### What share of In replaced by Zn gives InHg (R-3m) the lattice parameter c we want?

The aim is to find the share of In replaced by Zn that gives InHg (R-3m) a lattice parameter c of 14.57 Å, within 0.05 Å. This is worked out with a series of calculations using SevenNet-0 in SevenNet. Results can be obtained for 0, 6.25, 12.5 and 25 % and nothing in between.

A first calculation at 6.25 % yields 14.12 Å.

Since the result falls short and one run says nothing about the direction, we try 25 %, which gives 13.54 Å.

That step went the wrong way, so the next run is on the other side, at 0 %. It gives 14.54 Å.

With this result inside the tolerance, the search is complete after three runs.